# Picking one of the crystals that contain gallium by its minimum direct gap

Here the question is which crystal among 13 crystals that contain gallium reaches a minimum direct gap of 0.7 eV, within 0.1 eV. We calculate the minimum direct gap candidate by candidate with rSCAN in VASP. The crystal structures used here had been relaxed beforehand with r2SCAN. We can use the mean atomic mass, which is already known for all candidates, and which the table below lists.

\begin{tabular}{lr}
\hline
candidate & mean atomic mass (u) \\
\hline
AlGaIn6Se8 (Amm2) & 88.59 \\
Ga2O3 (R-3c) & 37.49 \\
GaIn3Cd2O8 (R-3m) & 54.79 \\
ScAl2GaSb4 (Cm) & 81.96 \\
Al2Ga2InN5 (R3m) & 37.83 \\
HfGa4Si2GeO14 (Cm) & 36.83 \\
Ga5InN6 (Cm) & 45.62 \\
GaGe2SbTe5 (Cm) & 108.30 \\
GaAlN2 (P3m1) & 31.18 \\
AlGa2As2P (Imm2) & 57.87 \\
GaInP2 (R3m) & 61.62 \\
Ga4GeO8 (C2/m) & 36.89 \\
AlGa3Sb4 (P3m1) & 90.40 \\
\hline
\end{tabular}

Among crystals that contain gallium, earlier results show that the minimum direct gap is mostly smaller when the mean atomic mass is higher, which gives us a sensible order in which to test the candidates.

Our first choice is GaIn3Cd2O8. Its minimum direct gap is 1.6 eV.

The result lies above the target. Following the rule of thumb, we pick a crystal whose mean atomic mass is higher, namely ScAl2GaSb4 (81.96 u), and obtain 1.0 eV.

A straight line through the last two results puts the target at a mean atomic mass of about 95.54 u. Of the candidates left, AlGa3Sb4 is closest, at 90.40 u. It gives 0.4 eV.

From the last two results, a linear estimate gives a mean atomic mass of roughly 86.18 u. Among the candidates left, AlGaIn6Se8 is nearest with 88.59 u. The result is 0.7 eV.

With this result the search is over, because this crystal is the one being sought.